For ZnSnO2 (Pm), we look for the biaxial strain in the (001) plane at which the volume per atom comes to 15.64 Å³, allowing 0.02 Å³ either way. We use PBE in VASP for each calculation. Only the settings -0.75, 0, +0.75 and +1.5 % can be used for the runs, so we have to pick from this list.

At +1.5 %, the first calculation gives 15.89 Å³. So far the value is too high. Here some physics helps: stretching a crystal usually gives it more volume. Following that, we try +0.75 % and get 15.79 Å³. We moved in the right direction, but not far enough yet. The next run is at 0 %, and it gives 15.70 Å³. If we draw a straight line through the last two results, it hits the target at about -0.50 %. We run the nearest available setting, -0.75 %, and get 15.60 Å³. No setting hits the target of 15.64 Å³. It falls between the results for -0.75 % and 0 %, which sit next to each other, yet both miss by more than the tolerance. The nearest result comes from -0.75 %: 15.60 Å³. Drawing a straight line between the two gives an estimate of about -0.45 %.